The target is a minimum direct gap of 1.285 eV, within 0.100 eV. The candidates are 10 crystals that contain silicon. Each is calculated in turn with revPBE in ABINIT 10.8.3. All structures had been relaxed with PBE before this step.

For every candidate, the mean atomic mass is already known. It is listed below.

\begin{tabular}{lr}
\hline
candidate & mean atomic mass (u) \\
\hline
Si5GeN8 (Pm) & 23.2 \\
Si3Ge (R3m) & 39.2 \\
HfTiSi2O8 (I-4m2) & 34.2 \\
ZrHfTiSiO8 (I-4m2) & 39.5 \\
SnSiO4 (P-6m2) & 35.1 \\
HfSi2GeO8 (I-4m2) & 36.3 \\
Si4SnC5 (R3m) & 29.1 \\
SiC (wurtzite) & 20.0 \\
SnSiO4 (I4\_1/a) & 35.1 \\
SiGe (wurtzite) & 50.4 \\
\hline
\end{tabular}

Earlier results for crystals that contain silicon show a pattern. Those with a higher mean atomic mass mostly have a smaller minimum direct gap. This guides the choice. The first calculation is for Si3Ge. It yields 1.078 eV. The value is too low. We choose HfSi2GeO8, whose mean atomic mass is lower, at 36.3 u. It returns 1.342 eV. This matches the target of 1.285 eV. The crystal sought is found after two runs.